### Finding the share of O replaced by N at which TiO2 (C2/m) reaches a target gap between filled and empty levels

This section seeks the share of O replaced by N that brings the gap between filled and empty levels of TiO2 (C2/m) to 0.21 eV, within 0.10 eV. The calculations are done with BLYP in SIESTA. Prior to the calculations reported here, each structure was relaxed with PBE. Within this work, runs are possible at 0, 3.12, 6.25 and 12.5 % and at no other settings.

At 3.12 %, the first run yields 0.61 eV.

The value is too high. Which way to move is not yet known from one run, so 6.25 % is tried next and gives 0.59 eV.

Moving on in the same direction, the next run is at 12.5 % and gives 0.15 eV.

Since this result is close enough to the target of 0.21 eV, the search ends.